Setting the band gap of AlCl3 (C2/m) by number of layers

At which number of layers does the band gap of AlCl3 (C2/m) reach 5.458 eV, within 0.020 eV? Calculations with PBE+D3(BJ) in GPAW 26.7.0 answer this question. Only the following settings are available for the runs: 1, 2, 3 and 5 layers.

The search begins at 5 layers, which gives 5.324 eV. Because the opening run already used the outermost setting and came out too low, the search could move in one direction only. The next run used 3 layers, with the result 5.386 eV.

Right direction, not far enough. Going further, to 2 layers, gives 5.471 eV. With this, the search is complete after three runs.